We screen 11 crystals that contain sulfur for a minimum direct gap of 2.4 eV, with a tolerance of 0.1 eV. Each calculation uses revTPSS in VASP 6.6.1 and treats a single candidate. Before computing these properties, we relaxed each structure with PBEsol.

For guidance, the known mean atomic mass of each candidate appears below.

| candidate | structure | mean atomic mass (u) |
|---|---|---|
| ZnS | P3m1 | 48.7 |
| ZnCd5S6 | P3m1 | 68.3 |
| Zr3HfS8 | P-4m2 | 59.1 |
| SnS2 | Fd-3m | 60.9 |
| Zn3Cd2S5 | R3m | 58.1 |
| MgPb2SeS2 | P3m1 | 97.0 |
| SrMgSO | R3m | 40.0 |
| ZrHfS4 | Pmmn | 66.3 |
| Na2SO4 | Cmcm | 20.3 |
| FeTeS | Pmn2_1 | 71.8 |
| Zn5SeS4 | R3m | 53.4 |

The choice of candidates follows a trend in earlier results for crystals that contain sulfur. There, a higher mean atomic mass mostly comes with a smaller minimum direct gap.

The search begins with Na2SO4. Its minimum direct gap is 5.6 eV.

The result is too high. We therefore pick a crystal with a higher mean atomic mass: ZrHfS4, at 66.3 u. It gives 0.8 eV.

By a linear estimate, the target corresponds to a mean atomic mass of about 51.0 u. ZnS, at 48.7 u, is the nearest remaining choice. It yields 2.4 eV.

The target, 2.4 eV, is thus met by this crystal. In total the search took three runs.